This section searches 13 crystals of three elements for one with a refractive index of 1.92 to within 0.06, calculating the refractive index of each candidate in turn with LDA in Quantum ESPRESSO. The crystal structures were relaxed beforehand with PBE.

The candidates and their band gap, taken from earlier calculations:

| candidate | structure | band gap (eV) |
|---|---|---|
| GaAlP2 | P-4m2 | 1.482 |
| Cs2PdCl6 | Fm-3m | 1.348 |
| BaTiO3 | cubic perovskite | 1.673 |
| BaTiO3 | P4mm | 1.722 |
| BaTiO3 | Amm2 | 2.294 |
| LiNbO2 | P6_3/mmc | 1.602 |
| ZrPtGe | half-Heusler | 1.188 |
| RbBrO3 | R3m | 3.933 |
| YAuO2 | P6_3/mmc | 2.668 |
| KNO3 | R3m | 2.872 |
| BaTiO3 | R3m | 2.539 |
| LaYO3 | P3m1 | 3.918 |
| Li2ZrN2 | P-3m1 | 1.636 |

Trend for crystals of three elements from earlier results: larger band gap, mostly lower refractive index. The search follows this trend.

1. BaTiO3 (P4mm) is taken first. Result: 2.43.
2. Too high. Moving to a larger band gap, BaTiO3 (Amm2) (2.294 eV) is calculated next and gives 2.37.
3. The result is too high. KNO3, with a larger band gap of 2.872 eV, follows and gives 1.47.
4. From the last two results, a linear estimate places the target at a band gap of about 2.583 eV. The candidate nearest to this is BaTiO3 (R3m), with a band gap of 2.539 eV. It gives 2.36.
5. Linear estimate from the last two points: target at a band gap of about 2.704 eV. Closest remaining candidate: YAuO2, at 2.668 eV. Result: 2.35.

The closest result was that of YAuO2, 2.35. By the computed values and the search rule, the wanted band gap lies between 2.668 eV and 2.872 eV. The list of untried candidates contains none in this range, and the search ends here without a match.